**Looking through crystals of four elements for the right band gap**

To find which of 9 crystals of four elements reaches a band gap of 4.8 eV (within 0.1 eV), I calculated candidates one after the other using PBEsol in VASP 6.6.1.

Each candidate's mean atomic mass was known in advance:

```
candidate             mean atomic mass (u)
ScCuSO (R3m)                         39.14
GaInTe2H2 (Pmm2)                     73.63
Sc3Zn2GaO8 (R-3m)                    33.10
Cd2Hg2Te3Se (Pmmm)                  135.97
Rb2SnBr2Cl4 (I4/mmm)                 65.69
B2AsPO8 (I-4)                        21.29
InTlSbN (P3m1)                      113.74
AlRuSb2O6 (C2/m)                     46.76
Al2Ag2SO3 (C2)                       43.72
```

For crystals of four elements, previous results suggest that the mean atomic mass and the band gap mostly move in opposite directions. Candidates with a higher mean atomic mass should therefore have a smaller band gap, and I chose on that basis.

The first candidate was InTlSbN, and its band gap came out as 0.0 eV. To bring the value up, I chose Sc3Zn2GaO8, with a lower mean atomic mass of 33.10 u, and it gave 2.9 eV. With the result too low, B2AsPO8 came next because of its lower mean atomic mass (21.29 u). It gave 4.8 eV. That matches the target of 4.8 eV, so the search among the crystals ended here after three runs.